The task is to find, among 13 crystals of space group I-4m2, a crystal with a volume per atom of 18.3 Å³, within 0.7 Å³. Each candidate is calculated in turn with PBE in VASP. We already have the mean atomic mass for all candidates, as listed below.

\begin{tabular}{lr}
\hline
candidate & mean atomic mass (u) \\
\hline
Cr4Tl13Sb4 & 160 \\
InGeBiTe4 & 130 \\
BaFeAgAs2 & 90 \\
YCoIrSi2 & 79 \\
HfTiCoSi2 & 68 \\
GeSn & 96 \\
Si9C & 26 \\
AlGa4Sb5 & 91 \\
FeCoPd2 & 82 \\
CdHgTeSe & 130 \\
Al5Sb3As2 & 65 \\
Cd5Te3Se2 & 110 \\
LuScAsP & 81 \\
\hline
\end{tabular}

Earlier results give us a hint for crystals of space group I-4m2. Those whose mean atomic mass is higher mostly have a volume per atom that is larger, so we pick candidates with that in mind. The first candidate is CdHgTeSe, with a volume per atom of 33.5 Å³. That is too high, so the next candidate should have a lower mean atomic mass: Al5Sb3As2, with 65 u. It gives 27.4 Å³. Since the result is above the target, we pick a crystal with a lower mean atomic mass, namely Si9C (26 u). It gives 18.2 Å³. That matches the target of 18.3 Å³, so this is the crystal we were looking for, found after three runs.